Among 10 crystals that contain boron, one is sought whose maximum zone-centre phonon frequency without LO shift equals 800 cm⁻¹ to within 20 cm⁻¹. Candidates are calculated one by one with WC in GPAW. For all candidates, the mean atomic mass is known in advance. The values are as follows.

\begin{tabular}{lr}
\hline
candidate & mean atomic mass (u) \\
\hline
BP (wurtzite) & 21 \\
VB2 (P6/mmm) & 24 \\
LaB6 (Pm-3m) & 29 \\
AlGaB2As4 (P-42m) & 52 \\
GaBN2 (R3m) & 27 \\
TaB2 (P6/mmm) & 68 \\
AlB2AsP2 (I-4m2) & 31 \\
GaBP2 (P-4m2) & 36 \\
AlGaB2P4 (P-42m) & 30 \\
InB3P4 (P-43m) & 34 \\
\hline
\end{tabular}

Previous results for crystals that contain boron relate the two properties. Those with a higher mean atomic mass mostly have a lower maximum zone-centre phonon frequency without LO shift, and this directs the choice.

The calculation for LaB6, the first candidate, yields 1281 cm⁻¹. This is too high, so a crystal with a higher mean atomic mass is next: TaB2, with 68 u. It gives 803 cm⁻¹. The calculation for TaB2 gives 803 cm⁻¹, which meets the target.